Calculations with PBE in Quantum ESPRESSO 7.5 determine the biaxial strain in the (0001) plane that brings the static permittivity of BeO (wurtzite) to 7.86 within 0.04. The available settings are limited to 0, +1.2, +2.4 and +3.6 %.

Run 1 at +3.6 %: 8.14.

With the value from the extreme setting too high, the search moves inward to +2.4 %, which gives 7.84.

The search is complete after two runs, as this result lies within tolerance.

Interpolation between runs puts exactly 7.86 at about +2.48 %.